For W2Si3C5 (I-4m2), which biaxial strain in the (001) plane gives a density of 7.528 g/cm³? A result within 0.010 g/cm³ counts. We find out with r2SCAN in VASP 6.6.1. The calculations can be done at -3, -2, -1 and 0 %. No other settings are available.

First run: at 0 %, we get 7.442 g/cm³.

The last value was too low. Since stretching a crystal usually lowers its density, the right move is toward −2 %. The result there is 7.614 g/cm³.

A straight line through the last two runs reaches the target at about −1.0 %. The nearest available setting is −1 %. It gives 7.529 g/cm³.

That is within the tolerance, so the search stops here.